Calculations with G0W0@PBE in VASP determine the pressure that brings the minimum direct gap of ZnTe (zinc blende) to 2.374 eV within 0.010 eV. Before these calculations, all structures were relaxed with PBEsol. Calculations can be run at 0, 0.5, 1, 1.5 and 2 GPa and at no other settings.

Run 1 at 0 GPa: 2.269 eV. Since the first run, at an extreme setting, fell short, the remaining candidates all lie on one side. 0.5 GPa gives 2.325 eV. A straight line through the last two runs reaches the target at about 0.94 GPa. The nearest available setting, 1 GPa, gives 2.379 eV. The search is complete after three runs, as this result lies within tolerance.

The runs described above, in order:

\begin{tabular}{lr}
\hline
pressure (GPa) & minimum direct gap (eV) \\
\hline
0 & 2.269 \\
0.5 & 2.325 \\
1 & 2.379 \\
\hline
\end{tabular}